We searched 12 films with (11-20) faces for an ionisation energy of 6.01 eV within 0.10 eV, running PBE0@PBE in GPAW 26.7.0 on one candidate at a time. The structures had been relaxed beforehand with r2SCAN.

From earlier calculations, the candidates had the following values of band gap:

```
candidate        crystal structure    film  band gap (eV)
Cs2O(11-20)                   R-3m  10.3 Å           2.75
Al2O3(11-20)                   R3m  10.6 Å           5.93
NaSnP(11-20)                P6_3mc   9.8 Å           1.22
GaAs(11-20)               wurtzite   8.1 Å           2.75
InAlSb2(11-20)                P3m1   6.7 Å           1.71
MgTe(11-20)               wurtzite  13.7 Å           4.08
HfSiC2(11-20)                  R3m   6.6 Å           2.27
Ga3AlAs4(11-20)               P3m1   8.0 Å           2.76
K4HgP2(11-20)                 R-3m  11.2 Å           1.85
Al2InBP4(11-20)               P3m1   3.8 Å           2.67
In2AsP(11-20)                 P3m1   6.3 Å           2.41
CaCd2P2(11-20)               P-3m1   4.3 Å           2.43
```

The choice was guided by earlier results for films with (11-20) faces: a larger band gap mostly went with a higher ionisation energy.

The search began with K4HgP2(11-20), at 3.52 eV. Since the result was too low, we chose Ga3AlAs4(11-20), with a larger band gap of 2.76 eV. It gave 5.99 eV. This crystal was the one sought, which ended the search.